The aim is to find the biaxial strain in the (0001) plane at which Mg6BiAs3 (R-3m) has a mean nearest-neighbour distance of 2.691 Å (within 0.001 Å), using PBEsol calculations carried out with VASP 6.6.1. At -1.5, -0.75, 0, +0.75 and +1.5 %, and at no other setting, runs could be performed.

The first run, at 0 %, gives 2.680 Å. It is known that stretching a crystal usually moves its atoms apart. With the current value too low, +1.5 % is chosen next and yields 2.691 Å. The result meets the target of 2.691 Å within the tolerance, which ends the search.